Finding the share of Te replaced by S that gives Bi2Sb2Te3Se3 (Cm) a chosen band gap

At what share of Te replaced by S does the band gap of Bi2Sb2Te3Se3 (Cm) reach 0.262 eV, within 0.020 eV? Calculations with HSE06@PBE in GPAW 26.7.0 answer this. All structures come from an earlier relaxation with PBE+D3(BJ). Only a limited set of settings is available. It consists of 0, 16.7, 66.7, 83.3 and 100 %.

Run one is at 83.3 %. It yields 0.594 eV. Too high, then. With one run, the direction is not yet clear. We try 100 % next and get 0.691 eV. A straight line through the last two runs reaches the target near 26 %. The closest available setting is 16.7 %. It gives 0.423 eV. Right direction, too short a step. We go on to 0 % and get 0.252 eV. That is close enough to 0.262 eV. The search stops after four runs. Interpolating between the runs, the value would be exactly 0.262 eV near 1.0 %.